Finding the volume per atom that gives C (bcc) a target pressure

The task was to determine at which volume per atom C (bcc) has a pressure of -6.0 GPa to within 2.0 GPa. I answered it with RPBE runs in VASP. The available settings are limited to 6.283, 7.103, 7.376 and 7.649 Å³, and I have no runs at any other value.

Starting point: 6.283 Å³, result 16.8 GPa. The value so far is too high. Since a smaller volume means a higher pressure, I moved to 7.376 Å³, which gave -11.1 GPa.

The linear estimate from the two latest runs is 7.18 Å³. Taking the nearest setting, 7.103 Å³, I obtained -6.4 GPa. The result lies within the tolerance of the target, so no further runs are needed.